Using VASP with PBEsol, we search for the strain along [0001] under uniaxial stress that brings the volume per atom of LaAgO2 (R-3m) to 19.04 Å³ within 0.01 Å³. The accessible settings are restricted to -2, -1, 0, +1 and +2 %.

A first calculation at 0 % yields 18.91 Å³.

With the value too low, the next step follows from physics: stretching a crystal usually gives it more volume. Hence +1 %, giving 18.97 Å³.

A linear estimate from the last two runs points to about +2.2 %. We run the nearest setting, +2 %, and obtain 19.04 Å³.

The result lies within tolerance, so the search stops after three runs.